Finding the pressure that gives InNi2Sb (Immm) its wanted maximum zone-centre phonon frequency without LO shift

We ask at which pressure the maximum zone-centre phonon frequency without LO shift of InNi2Sb (Immm) reaches 159.64 cm⁻¹, within 1.00 cm⁻¹, and answer this with calculations using PET-OMat-S in UPET. Runs are available at 0, 2, 4, 6 and 8 GPa and at no other settings.

The first run, at 4 GPa, gives 155.55 cm⁻¹. The value lies below the target. One run alone does not reveal the direction, so we try 0 GPa next and obtain 144.28 cm⁻¹. A linear estimate places the target at about 5.5 GPa. Taking the nearest available setting, 6 GPa, we obtain 160.19 cm⁻¹. This meets the target of 159.64 cm⁻¹ within the tolerance, so no further runs are needed.